At which biaxial strain in the (0001) plane does the density of Hf3TiAl2C2 (P-3m1) reach 8.55 g/cm³, to within 0.01 g/cm³? Calculations with r2SCAN in VASP can answer that. The calculations can only be run at a fixed set of settings: -0.75, 0, +0.75 and +1.5 %.

The search opens at 0 %, with a result of 8.65 g/cm³.

It is well established that stretching a crystal usually lowers its density. Given that the current value is too high, +0.75 % is the natural next choice, and it yields 8.55 g/cm³. With that, the target of 8.55 g/cm³ is met within the tolerance after two runs.